This part of the data set records a search for the biaxial strain in the (0001) plane that brings the mean nearest-neighbour distance of NaNdS2 (R-3m) to 2.847 Å, to within 0.001 Å, using calculations with PET-OMat-S+D3(BJ) in UPET 0.3.1. Runs can be carried out at -1, -0.5, 0, +0.5 and +1 % and at no other settings.

The first run, at -1 %, gives 2.837 Å.

The value so far was too low, and since stretching a crystal usually moves its atoms apart, the search moved to 0 %, which gave 2.847 Å.

The result falls within the tolerance around the target 2.847 Å, which ended the search after two runs.